Which of 10 crystals that contain vanadium has a formation energy of −1.29 eV/atom, within 0.10 eV/atom? The formation energy is calculated for one candidate at a time with PBE in ABINIT.

The table below lists the mean nearest-neighbour distance of each candidate, taken from previous calculations.

```
candidate      structure  mean nearest-neighbour distance (Å)
VInO4               Cmmm                               1.9219
Ta2VCN2             Amm2                               2.0136
HfVMnOs            F-43m                               2.6760
LiMgVO4             Cmcm                               1.8057
Hf2VCN2             P3m1                               2.1837
TaV3               Fm-3m                               2.6752
HfV2         cubic Laves                               2.7383
ScVSi2O8           I-4m2                               1.7008
VN             rock salt                               2.0590
NaLiMg2V2O8         Amm2                               1.8227
```

For crystals that contain vanadium, previous results indicate that the formation energy is mostly higher where the mean nearest-neighbour distance is larger. The choice of candidates is guided accordingly.

The first result, for HfVMnOs, is −0.31 eV/atom. The value lies above the target. Moving to a smaller mean nearest-neighbour distance, the next choice is Hf2VCN2 (mean nearest-neighbour distance: 2.1837 Å), with the result −1.26 eV/atom. This is the crystal that was sought, and the search ends here.